This memo records a search among 10 crystals of two elements for a density of 3.142 g/cm³ within 0.200 g/cm³, calculating one candidate at a time with SevenNet-0+D3(BJ) in SevenNet 0.13.0. The mean atomic mass of each candidate is already known and is listed below.

<table>
<tr><th>candidate</th><th>mean atomic mass (u)</th></tr>
<tr><td>LiBr (rock salt)</td><td>43</td></tr>
<tr><td>TiS3 (P2_1/m)</td><td>36</td></tr>
<tr><td>MgTe (NiAs type)</td><td>76</td></tr>
<tr><td>Si3N4 (P6_3/m)</td><td>20</td></tr>
<tr><td>BN (wurtzite)</td><td>12</td></tr>
<tr><td>MoSe2 (P6_3/mmc)</td><td>85</td></tr>
<tr><td>LiBr (zinc blende)</td><td>43</td></tr>
<tr><td>Sb2O3 (Pccn)</td><td>58</td></tr>
<tr><td>HgSe (zinc blende)</td><td>140</td></tr>
<tr><td>SiO2 (P4_12_12)</td><td>20</td></tr>
</table>

For crystals of two elements, earlier results show that those with a higher mean atomic mass mostly have a higher density. The next candidate is chosen on this basis. Starting with LiBr (rock salt), the calculated density is 3.737 g/cm³. To bring the value down, a crystal with a lower mean atomic mass is taken: TiS3, at 36 u. Its result is 3.422 g/cm³. Since the value exceeds the target, Si3N4 is chosen next for its lower mean atomic mass of 20 u. Result: 3.183 g/cm³. This crystal satisfies the requirement, so no further candidates are checked. Total: three runs.